Using PBEsol in VASP 6.6.1, we determine at which biaxial strain in the (10-10) plane the in-plane stress of AlGa3SbP3 (P3m1) comes to −2.5 GPa, within 0.5 GPa. Calculations are available only at the following settings: -3, -1.5, +1.5 and +3 %.

The first run, at +3 %, gives 4.2 GPa.

The value so far is too high. Since more stretching needs more tensile stress, the next setting to try is +1.5 %, which gives 2.1 GPa.

The last two results, joined by a straight line, reach the target at about −1.8 %. Taking the nearest available setting, −1.5 %, gives −2.3 GPa.

This is close enough to −2.5 GPa to stop, after three runs in total.